Candidates from crystals that contain molybdenum with a prescribed effective electron mass

The aim of this search is to identify, among 14 crystals that contain molybdenum, one whose effective electron mass equals 2.411 mₑ to within 0.090 mₑ. Each candidate was calculated individually with VASP at the r2SCAN level. Earlier calculations provide the minimum direct gap for every candidate. These values are collected in the following table.

```
candidate,structure,minimum direct gap (eV)
SrMoSe4,I4_1/a,0.61
HfCdMoO6,P312,2.71
Li3InMo2As2O14,P-1,3.32
SrMoS4,I4_1/a,1.09
ZnMoN2,P6_3/mmc,1.73
MoPb2O5,C2/m,3.30
HfMoN2O2,C2/m,1.26
CaTiMoO6,P312,3.15
Nb2MoO8,Cmm2,2.04
CrMoO6,Amm2,2.15
AlAgMo2O8,P2/c,2.07
Li3AlMo2As2O14,P-1,3.31
Ca2ZnMoO6,I4/m,2.53
WMoO6,Amm2,1.86
```

Previous results for crystals that contain molybdenum show a general tendency for the effective electron mass to be larger when the minimum direct gap is larger, and candidates were chosen with this in mind. Starting with SrMoS4, the calculated effective electron mass is 0.913 mₑ. The value lies below the target. The next candidate, Ca2ZnMoO6, has a larger minimum direct gap of 2.53 eV and yields 2.077 mₑ. From the last two results, a linear estimate gives a minimum direct gap of approximately 2.94 eV. Among the candidates not yet calculated, CaTiMoO6 (3.15 eV) is nearest, and its value is 2.491 mₑ. Its value matches the target of 2.411 mₑ within the tolerance, so this is the crystal being looked for.